At which strain along [001] under uniaxial stress does the transverse strain of PdPtSi (half-Heusler) reach 1.35 %, within 0.10 %? r2SCAN calculations in VASP are used to find out. Only -3, -1.5, +1.5 and +3 % can be used as settings for the runs.

A first calculation at -1.5 % returns 0.75 %. The value so far is too low. Since a crystal that is stretched in one direction usually shrinks across it, the next run uses -3 %, which gives 1.28 %. The tolerance is met, and the search concludes.